## Screening of crystals of space group Pm-3m for a target density

Among 9 crystals of space group Pm-3m, a crystal with a density of 6.8 g/cm³, within 0.1 g/cm³, is sought. Candidates are calculated one after the other with rev-vdW-DF2 in CP2K. The table below lists the known mean atomic mass of each candidate.

| candidate | mean atomic mass (u) |
|---|---|
| Y3TlC | 96.62 |
| Sc3GaSi | 46.54 |
| Zr4Se3S | 79.23 |
| CaPb3S4 | 98.74 |
| Sc3GaGe | 55.44 |
| Rb3LiI4 | 96.37 |
| Sc3GaC | 43.32 |
| La3PbTe4 | 141.79 |
| Sc3PbC | 70.82 |

The selection is guided by a trend seen in earlier results for crystals of space group Pm-3m: where the mean atomic mass is higher, the density is mostly higher as well.

A first calculation was made for Zr4Se3S, giving 6.6 g/cm³.

Since the result was too low, Rb3LiI4 was chosen next for its higher mean atomic mass of 96.37 u. A value of 3.5 g/cm³ was obtained.

With Rb3LiI4, the result moved in the wrong direction, contrary to the rule of thumb. The mean atomic mass alone is evidently not decisive, and the search was carried on. Since the result was too low, CaPb3S4 was chosen next for its higher mean atomic mass of 98.74 u. A value of 6.2 g/cm³ was obtained.

To bring the result up, a candidate with a higher mean atomic mass is needed. The next calculation is for La3PbTe4, with a mean atomic mass of 141.79 u, and gives 6.8 g/cm³.

The target of 6.8 g/cm³ is met by this crystal, so the search is ended here.